The minimum direct gap was to come to 1.9 eV, within 0.1 eV, for one of 11 crystals of space group R-3m. The candidates were calculated singly with PBEsol in VASP. Earlier calculations had already given the formation energy of every candidate. These values are listed below.

| candidate | formation energy (eV/atom) |
|---|---|
| CsScSe2 | -1.60 |
| InAuS2 | -0.38 |
| SiSn | 0.22 |
| Na3LiO2 | -1.14 |
| Li4NF | -1.18 |
| KNa4LiSb2 | -0.41 |
| BaCdCl2F2 | -2.11 |
| Ca2AsCl | -1.68 |
| CsYSe2 | -1.76 |
| Sc2Ga2InN5 | -0.83 |
| SrCa4S5 | -2.20 |

The choice was guided by earlier results for crystals of space group R-3m, in which a higher formation energy mostly went with a smaller minimum direct gap.

The first candidate was InAuS2, with a minimum direct gap of 1.0 eV. Being too low, the result pointed to a lower formation energy. Na3LiO2 (-1.14 eV/atom) was calculated next and gave 1.1 eV. The result was too low. Next came CsYSe2, with a lower formation energy of -1.76 eV/atom, which gave 2.4 eV. Drawing a straight line through the last two results gave a formation energy of about -1.52 eV/atom. CsScSe2, at -1.60 eV/atom, was closest among those left and gave 1.9 eV. This crystal met the target within the tolerance, so the search ended here.